## Finding the strain along [010] under uniaxial stress that gives BaTeF6 (Fdd2) a chosen transverse strain

At which strain along [010] under uniaxial stress does the transverse strain of BaTeF6 (Fdd2) equal 0.27 %, within 0.05 %? Calculations with r2SCAN in VASP settle it. The search is limited to -2, -1, +1 and +2 %. Runs cannot be made at any other setting.

The first run is at +2 %. It gives −0.43 %.
So far the result is too low. Since a crystal that is stretched in one direction usually shrinks across it, the search moves to +1 %. That run gives −0.22 %.
A linear estimate from the last two runs points to about −1.3 %. The closest setting that can be used is −1 %. The result there is 0.26 %.
The result meets the target of 0.27 % within the tolerance. The search stops after three runs.